## Finding the pressure that gives Sn3Se4S2 (R3) a chosen mean nearest-neighbour distance

This section determines the pressure that brings the mean nearest-neighbour distance of Sn3Se4S2 (R3) to 2.6465 Å within 0.0007 Å. The calculations use PBE+D3(BJ) in Quantum ESPRESSO. We can run the calculation only at 0, 0.5, 1, 1.5 and 2 GPa.

The first run, at 1 GPa, gives 2.6495 Å. So far the value is too high. Given that pressure usually brings the atoms closer together, the search turns to 1.5 GPa, where the calculation yields 2.6462 Å. The value falls within the tolerance, which concludes the search. An interpolation between the runs puts the exact value of 2.6465 Å near 1.455 GPa.